Which of these 9 crystals that contain aluminium has a band gap of 4.579 eV, within 0.100 eV? We calculate the band gap one candidate at a time with PBE+D3(BJ) in SIESTA. The crystal structures were relaxed beforehand with PBEsol.

For guidance we have the mean atomic mass of all candidates, as follows:

```
candidate         mean atomic mass (u)
Al4GaInN6 (Cm)                   31.38
GaAlN2 (P4/mmm)                  31.18
Al2O3 (C2/m)                     20.39
AlBAs2 (R3m)                     46.91
AlB2AsP2 (I-4m2)                 30.91
Al4Bi2O9 (Pbam)                  44.66
Al4SnO8 (C2/m)                   27.28
GaAlN2 (P3m1)                    31.18
Al7InN8 (P4/mmm)                 25.98
```

Earlier results for crystals that contain aluminium show that those with a higher mean atomic mass mostly have a smaller band gap. We use this to guide the choice.

Starting with Al4GaInN6, we get a band gap of 2.264 eV. Since we fell short, the next candidate is Al2O3, whose mean atomic mass is lower at 20.39 u. It comes out at 4.584 eV. That matches the target of 4.579 eV, so this crystal is our answer and the search is done.